To find which of 8 crystals that contain lead has a density of states near the Fermi level of 0.399 states/eV per atom within 0.006 states/eV per atom, I calculated the density of states near the Fermi level for one candidate at a time with revPBE+D3(BJ) in CP2K 2026.2.

The mean atomic mass of each candidate, known in advance, is listed here.

| candidate | structure | mean atomic mass (u) |
|---|---|---|
| InPbO2 | P4/mmm | 89 |
| InPbTe2 | P4/mmm | 144 |
| Hg2SnPbO5 | P3m1 | 90 |
| Si3Ge2PbC2 | P3m1 | 58 |
| SiPbAs2 | R3m | 96 |
| GePbAs2 | R3m | 107 |
| InPbS2 | P4/mmm | 97 |
| InPbSe2 | P4/mmm | 120 |

Among crystals that contain lead, a higher mean atomic mass has mostly gone together with a higher density of states near the Fermi level in earlier results, and we can use that to pick candidates.

1. The first candidate is GePbAs2, and its density of states near the Fermi level comes out at 0.163 states/eV per atom.
2. We are below the target, so I chose InPbTe2, which has a higher mean atomic mass (144 u). The calculation gives 0.401 states/eV per atom.

So this crystal is the one, found after two runs.